The goal is a volume per atom of 30.7 Å³, within 0.2 Å³, for K2SeBr6 (Fm-3m), and the setting we vary is the pressure. All runs use PBE+D3 in VASP. Runs are only possible at the following settings: 0, 1, 2 and 3 GPa.

The search begins at 0 GPa, where the value is 32.3 Å³. Our current value is too high. Physics points the way here: pressure lowers the volume per atom. Following that, we moved to 2 GPa and obtained 29.6 Å³. Drawing a straight line through the last two results puts the target near 1.2 GPa, so we run at 1 GPa, the closest setting available, and get 30.8 Å³. This lies within the tolerance of the target, so the search ends here, after three runs.